The target is an electron affinity of 3.989 eV, within 0.040 eV, and the candidates are 12 films that contain gallium. Calculations with PBEsol in the unnamed code are run for one candidate after another. Previous calculations have determined the band gap of each candidate. These values are collected in the table below.

| candidate | crystal structure | film | band gap (eV) |
|---|---|---|---|
| GaIn5N6(10-10) | P31m | 10.4 Å | 0.44 |
| Al4GaAs5(010) | Cm | 8.0 Å | 1.03 |
| Al4GaSbAs4(11-20) | R3m | 4.1 Å | 1.66 |
| Ga2InP3(10-10) | P6_3mc | 6.8 Å | 1.12 |
| GaCdSbSe(11-20) | R3m | 15.1 Å | 0.82 |
| ZnGaAgSe3(010) | Cm | 6.0 Å | 1.35 |
| GaInP2(11-20) | P3m1 | 10.0 Å | 1.35 |
| Ga4Sb2AsN(11-20) | – | 8 Å, N at the surface | 0.29 |
| GaInS2(100) | Pmn2_1 | 9.4 Å | 1.27 |
| GaInO3(001) | C2/m | 5.9 Å | 0.78 |
| AlGa3PN3(010) | Cm | 6.7 Å | 1.61 |
| GaSb(11-20) | wurtzite | 6.5 Å | 0.46 |

Earlier results for films that contain gallium show that those with a larger band gap mostly have a smaller electron affinity. The next candidate is chosen with this in mind.

The first candidate is Ga4Sb2AsN(11-20), with a calculated electron affinity of 4.353 eV.

Because the value is too high, the search turns to GaIn5N6(10-10), which has a larger band gap (0.44 eV). The calculation gives 4.885 eV.

The value for GaIn5N6(10-10) went in the wrong direction, despite what the band gap suggested. The band gap alone does not fix the result, so the search carries on. Since the value is too high, a candidate with a larger band gap is chosen next. This is Ga2InP3(10-10), whose band gap is 1.12 eV, and its result is 4.011 eV.

The search is complete after three runs, because this crystal matches the target within the tolerance.